**Selecting from crystals that contain lanthanum by volume per atom**

Among 11 crystals that contain lanthanum, I searched for one whose volume per atom is 12.284 Å³ to within 0.600 Å³. Each candidate was calculated separately with PET-OMAD-S in UPET 0.3.1. The candidates and their known mean atomic mass are as follows.

```
candidate     structure  mean atomic mass (u)
CaLa2Hf           P-3m1                124.10
LaNi2Si3         P6/mmm                 56.76
LaPd2As2         I4/mmm                100.32
LaBi3        Cu3Au type                191.46
La6AlInN2         Fm-3m                100.33
La6MgAl          P4/mmm                110.59
LaSc6InN8          C2/m                 39.72
SrLaCu4Si4         Cmmm                 59.31
LaSc3Si4Ge4        C222                 56.39
LaAl2B           P6_222                 50.92
LaCd          CsCl type                125.66
```

For crystals that contain lanthanum, earlier results show that a higher mean atomic mass mostly goes with a larger volume per atom, and I choose the next candidate on that basis.

I started with LaCd and obtained 29.040 Å³. The result is above the target. Next came LaSc6InN8, with a lower mean atomic mass of 39.72 u, which gave 12.244 Å³. With this result inside the tolerance, I have found the crystal, after two runs.